At which biaxial strain in the (001) plane does the volume per atom of ZrTiSn2S8 (C2/m) come to 22.462 Å³, to within 0.060 Å³? This question is addressed through r2SCAN calculations carried out in GPAW. Only the settings -3.6, -2.4, -1.2 and 0 % are open to calculation in the present work.

The initial run was made at 0 % and produced 22.881 Å³.

Because stretching a crystal usually gives it more volume, a value that is too high indicates which side of the range to pursue. The run at -2.4 % was chosen on that basis and yields 22.029 Å³.

A linear estimate from the last two results places the target at about -1.2 %. The run was made at -1.2 %, the closest setting available, and yielded 22.454 Å³.

The tolerance is met, and the search is accordingly closed.